Sought is the biaxial strain in the (001) plane that brings the mean nearest-neighbour distance of BAs (zinc blende) to 2.082 Å, to within 0.003 Å, as calculated with PBE+D3(BJ) in CP2K. Results can be obtained for -3, -1.5, 0, +1.5 and +3 %, and for no other settings.

The first run, at 0 %, gives 2.068 Å.

Next step: +1.5 %, chosen because the value is too low and stretching a crystal usually moves its atoms apart. This run gives 2.084 Å.

The search therefore ends here, after two runs, with a result close enough to 2.082 Å.

An interpolation between the runs puts exactly 2.082 Å at about +1.31 %.